We looked for a crystal among 15 crystals that contain strontium whose bulk modulus is 168.0 GPa, with a tolerance of 5.0 GPa. Each candidate was calculated in turn with PBEsol in the unnamed code.

We start from the formation energies of the candidates, which were calculated before:

```
candidate	structure	formation energy (eV/atom)
SrSn2PbO6	P4/mmm	-1.8474
SrAgGe3	I4mm	-0.3395
SrGa3Pt	I4mm	-0.6836
SrGa2Au3	P6/mmm	-0.4848
Sr2MnAlO5F	Pmmm	-2.7927
BaSrCd4P4	C2/m	-0.6181
SrZnGaPt	R3m	-0.6146
SrYbMg4Sb4	P2/m	-0.7158
Sr3LiAsO6	R-3c	-2.4417
Sr2ZnBiP	P2_1/m	-0.8277
BaSrCa2Sb2O	Imm2	-1.6369
BaSr2Pt3Sb3	R32	-0.9186
SrY2CoO5	Immm	-2.7876
Sr2MnO3	Immm	-2.4291
SrCaCu2P2	P-3m1	-0.8801
```

For crystals that contain strontium, a higher formation energy usually goes along with a lower bulk modulus, based on earlier results. This helped us choose the next candidate. For SrGa3Pt, our first candidate, we get a bulk modulus of 77.5 GPa. The result is too low. Sr3LiAsO6, with a formation energy of −2.4417 eV/atom, is a candidate with a lower formation energy, and it gives 108.5 GPa. The value is below the target, so we picked Sr2MnAlO5F, which has a lower formation energy (−2.7927 eV/atom). Its result is 169.7 GPa. So this is the crystal we were looking for.